Which of 13 crystals of space group Pm-3m has a maximum atomic spin moment of 0.4 μB, within 0.1 μB? To answer this, the maximum atomic spin moment was calculated one candidate at a time using PBE in FLEUR MaX-R8.1. For the structures, I used geometries that had been relaxed earlier with PBEsol. Earlier calculations provide the density of states near the Fermi level of all the candidates, and these values are collected in the following table.

| candidate | DOS within 0.2 eV of the Fermi level (states/eV per atom) |
|---|---|
| Fe3PdN | 0.8 |
| Cr4CN3 | 0.9 |
| ZnFe3C | 0.7 |
| Mn3AlC | 0.7 |
| Mn3PdN | 0.8 |
| GaFe3C | 0.8 |
| Mn3SnC | 0.7 |
| ErRh3C | 3.9 |
| Fe4N | 1.2 |
| MgCo3C | 0.6 |
| Cr4C3N | 0.9 |
| Co4N | 1.3 |
| DyRh3C | 3.3 |

Since earlier results for crystals of space group Pm-3m show that a higher density of states near the Fermi level generally comes with a larger maximum atomic spin moment, this was used as a guide in the search.

Starting with Mn3SnC, the maximum atomic spin moment comes out as 1.0 μB. Since the result is too high, I chose a crystal with a lower density of states near the Fermi level next, namely MgCo3C (0.6 states/eV per atom), and it gives 0.4 μB. This value is sufficiently close to the target, so this crystal is the one the search was aiming for.